Task: among 9 crystals that contain oxygen, locate one whose volume per atom lies within 0.400 Å³ of 14.591 Å³. Each candidate gets its own PBE+D3(BJ) calculation in VASP.

Known beforehand for all candidates, the mean atomic mass is:

```
candidate,structure,mean atomic mass (u)
ZnPbO3,C2/m,64.1
AlAuO2,P4/mmm,64.0
TiPb9O11,P4,99.5
VO2,CdI2 type,27.6
MgZnO2,Pmn2_1,30.4
AgSbO2,P4mm,65.4
SrZrBr2O2,P4mm,61.8
NbVO4,P-6m2,34.6
BiIO,P4/nmm,117.3
```

Among crystals that contain oxygen, a higher mean atomic mass mostly goes with a larger volume per atom, according to earlier results. The search uses this to pick candidates.

We begin the search at TiPb9O11, which yields 18.440 Å³. Since the value is too high, we try ZnPbO3, which has a lower mean atomic mass (64.1 u). Result: 13.945 Å³. The linear estimate from the last two results points to a mean atomic mass near 69.2 u. The closest remaining candidate is AgSbO2, at 65.4 u. Result: 14.675 Å³. This crystal is the one the search looks for, so it stops here.